Calculations with MACE-MPA-0 in MACE are used to identify which of 14 crystals that contain selenium reaches a maximum zone-centre phonon frequency without LO shift of 480.0 cm⁻¹, within 10.0 cm⁻¹, by taking the candidates one at a time. Each candidate's mean atomic mass, known beforehand, appears in the table that follows.

| candidate | structure | mean atomic mass (u) |
|---|---|---|
| Cd3Pb3SeS5 | P3m1 | 99.84 |
| NaNbSe2 | P6_3/mmc | 68.46 |
| Li2Pd3Se8S | R-3m | 71.21 |
| CdSnTeSe | R3m | 109.42 |
| Zn5Te2SeS2 | R3m | 72.52 |
| Al2TeSe | Fmmm | 65.13 |
| NaGaTeSe | P4mm | 74.82 |
| Zn3CdHg2Se6 | Cm | 98.63 |
| Zn4TeSe2S | P3m1 | 72.39 |
| Sr2Zr2Se5O | Amm2 | 76.85 |
| LiYSeO | P3m1 | 47.70 |
| Mg2Cd2SeS3 | P3m1 | 56.07 |
| LaCu2BiSe2O2 | P4mm | 83.12 |
| PbSe | rock salt | 143.09 |

The choice of candidates is guided by what earlier results show for crystals that contain selenium, namely that those with a higher mean atomic mass mostly have a lower maximum zone-centre phonon frequency without LO shift.

The search begins with NaGaTeSe, which yields 135.5 cm⁻¹. Being below the target, the result points toward a lower mean atomic mass, so we calculate LiYSeO (47.70 u) and find 475.5 cm⁻¹. This is within the tolerance around the target of 480.0 cm⁻¹, so the crystal sought has been found.